The question is at which share of Si replaced by Sn the lattice parameter a of SiGe (zinc blende) comes to 5.7734 Å, within 0.0100 Å. It is settled by GFN1-xTB calculations run in tblite 0.8.0. The settings open to us are limited to 0, 25, 50 and 75 %.

The first run, at 0 %, gives 5.6992 Å. First run at an end of the range: too low. Remaining settings all lie on one side, and 50 % is next, with 5.8669 Å. By a straight line through the last two points, the target lies at about 22 %. The run at 25 %, the closest setting available, gives 5.7750 Å. Close enough to 5.7734 Å, and the search stops here.